At which pressure does Si (diamond) reach a density of 2.35 g/cm³, to within 0.01 g/cm³? This is settled by SevenNet-l3i5 calculations run in SevenNet 0.13.0. We can run at 0, 1.5, 3, 4.5 and 6 GPa, with nothing in between.

Starting point 0 GPa yields 2.28 g/cm³.

Result too low at this point. It is known that pressure raises the density. Following that, 1.5 GPa was tried and gave 2.32 g/cm³.

A straight line through the last two runs reaches the target near 2.6 GPa. The nearest available setting is 3 GPa, which gives 2.35 g/cm³.

That is within tolerance, so the search stops here.